Target: a mean nearest-neighbour distance of 2.8297 Å, within 0.0500 Å. The candidates are 15 crystals of space group P-6m2. We run rVV10 calculations in the unnamed code, one crystal after another.

Known values of mean atomic mass for the candidates:

| candidate | mean atomic mass (u) |
|---|---|
| NbMoTe4 | 116.5 |
| TaMoS4 | 67.5 |
| BePbS2 | 70.1 |
| CrMoS4 | 46.0 |
| Ga2TeSe | 86.5 |
| NbSbTe4 | 120.8 |
| NbW3Se8 | 106.3 |
| PtMoS4 | 69.9 |
| NiBN2 | 24.4 |
| FeBN2 | 23.7 |
| VSbS4 | 50.2 |
| LuPbAsI2 | 142.2 |
| GaTlSeS | 96.3 |
| WTeS | 114.5 |
| PtMoTe4 | 133.6 |

Earlier results for crystals of space group P-6m2 show a trend. Those with a higher mean atomic mass mostly have a larger mean nearest-neighbour distance. We use this to guide the choice.

The first candidate is BePbS2. Its mean nearest-neighbour distance comes out as 2.3676 Å. The value falls short. NbMoTe4 has a higher mean atomic mass, namely 116.5 u. We calculate it and get 2.8029 Å. The result is close enough to the target. So this crystal is the one we wanted.